The question is at which pressure the maximum zone-centre phonon frequency without LO shift of AgW (CsCl type) reaches 165 cm⁻¹, within 1 cm⁻¹. I answered it with rev-vdW-DF2 calculations in CP2K. Calculations can only be done at 0, 2, 4 and 8 GPa.

A first calculation at 0 GPa returns 161 cm⁻¹. The opening run was at the limit of the settings and gave too low a value. All other settings are therefore on the same side, and 4 GPa came next. It returned 168 cm⁻¹.

Drawing a straight line through the last two results gives roughly 2.3 GPa. The next run is at 2 GPa, the nearest available setting, and gives 165 cm⁻¹. That meets the target within the tolerance, and the search ends there.